**Finding a crystal with a given ionisation energy among films with (010) faces**

The aim was to find, among 12 films with (010) faces, a crystal with an ionisation energy of 4.90 eV within 0.04 eV. Calculations used PBEsol in the unnamed code, one candidate after another.

We list below the mean nearest-neighbour distance of each candidate. The values come from earlier calculations.

```
candidate,crystal structure,film,mean nearest-neighbour distance (Å)
Mg2SnS3(010),Immm,5.5 Å,2.53
AlGa3P2N2(010),Cm,8.8 Å,2.01
AlGa3As2P2(010),Cm,9.8 Å,2.36
GeSn4Te2S3(010),R3m,4.2 Å,2.65
Pb2Bi2Te5(010),Cm,9.5 Å,3.02
Si6P2N4O3(010),–,"8 Å, P at the surface",1.71
NaLi2Sc3N3Cl3(010),Cm,15.0 Å,2.19
HfTiSe4(010),Pc,19.4 Å,2.56
AlGaIn3As5(010),Cm,6.3 Å,2.51
CdGeN2(010),Pna2_1,3.4 Å,1.86
AlIn4Sb2P3(010),R3m,8.6 Å,2.53
SiGeO4(010),Cmmm,9.2 Å,1.80
```

Earlier results for films with (010) faces show that those with a larger mean nearest-neighbour distance mostly have a lower ionisation energy. We used this to guide the choice.

The first candidate is AlGa3As2P2(010). Its ionisation energy is 5.22 eV. To lower the result, we chose Mg2SnS3(010), whose mean nearest-neighbour distance is larger (2.53 Å). This gives 4.89 eV. It is therefore the crystal we were looking for. The search took two runs.